**Screening crystals of space group P-6m2 by Young's modulus**

The question is which of 11 crystals of space group P-6m2 has a Young's modulus of 178.04 GPa, within 10.00 GPa. We calculate the Young's modulus one candidate at a time with PET-OMAD-S in UPET 0.3.1. Here is the formation energy of each candidate, taken from earlier calculations:

```
candidate  formation energy (eV/atom)
Ta2V2CN3                       −1.000
HfTaCu2                         0.237
Cd4P2Se                        −0.086
Mo2SbAs                        −0.055
TiMoSi2                        −0.434
Ta6AlSiC4                      −0.627
LaSb2As3                       −0.344
Ta6AlGeC4                      −0.609
ZrHfNb2N4                      −1.628
TiMoSiGe                       −0.369
Ta6AlSnC4                      −0.569
```

Among crystals of space group P-6m2, those with a higher formation energy mostly have a lower Young's modulus, judging by earlier results. That shapes which candidate we try.

First up is Cd4P2Se, with a Young's modulus of 29.40 GPa.

Since the value is too low, we try Ta6AlSiC4, which has a lower formation energy of −0.627 eV/atom. Result: 298.63 GPa.

A straight line through the last two results puts the target at a formation energy of about −0.385 eV/atom. Of the crystals left, TiMoSiGe comes nearest, at −0.369 eV/atom, and it gives 165.39 GPa.

From the last two runs, a linear estimate suggests a formation energy near −0.393 eV/atom. TiMoSi2 is closest among the rest at −0.434 eV/atom, and it comes out at 174.65 GPa.

That matches the target of 178.04 GPa, and the search ends with this crystal.